The search concerns HgO (Pnma): which share of Hg replaced by Bi gives a lattice parameter b of 5.3653 Å, within 0.0500 Å? It is carried out with PET-OMat-S+D3(BJ) in UPET 0.3.1. The available settings are limited to 0, 6.25, 12.5 and 25 %.

The first run is made at 6.25 %. Result: 5.4945 Å.

The result exceeds the target. To learn the direction, a second run is made at 0 %. It gives 5.5596 Å.

The last change moved away from the target, so the other side is tried: at 12.5 %, 5.2600 Å is obtained.

A target of 5.3653 Å falls between the results of the adjacent settings 6.25 % and 12.5 %. Both miss the tolerance. The best available is 12.5 %, at 5.2600 Å. The target is reached at about 9.7 % on a straight line between the two results.